Screening crystals of space group P-4m2 for a specified band gap

This entry documents a search among 11 crystals of space group P-4m2 for a band gap of 2.43 eV (tolerance 0.10 eV), evaluating candidates individually with PW91 in FLEUR MaX-R8.1. The crystal structures were relaxed beforehand with PBEsol. The candidates and their known mean atomic mass are as follows.

```
candidate   mean atomic mass (u)
GaInAs2                    83.60
ZrTiPd2Sn2                 98.23
Pb2TeSe                   155.24
B2SbAs                     54.58
HfTiO4                     48.39
MnAl2FeSn2                 67.03
Be2TeSe                    56.15
Bi2SeCl2O                  97.31
HfSnO4                     60.20
GaAlN2                     31.18
FeCo3Ni3Pd                 64.39
```

In earlier results for crystals of space group P-4m2, the band gap was mostly smaller when the mean atomic mass was higher. This tendency is used to select among the candidates. Calculated first, Pb2TeSe has a band gap of 0.27 eV. This result is too low. A crystal with a lower mean atomic mass is therefore next. This is GaInAs2, with a mean atomic mass of 83.60 u. It gives 0.00 eV. Contrary to the tendency assumed, GaInAs2 gives a result further from the target. Other factors besides the mean atomic mass evidently play a part. Since the result is below target, GaAlN2 is chosen for its lower mean atomic mass of 31.18 u. It gives 2.86 eV. The straight line through the two most recent results reaches the target at a mean atomic mass of about 39.06 u. HfTiO4, whose mean atomic mass of 48.39 u is nearest, yields 2.40 eV. With this result the target of 2.43 eV is met within the tolerance, and this crystal is therefore the answer.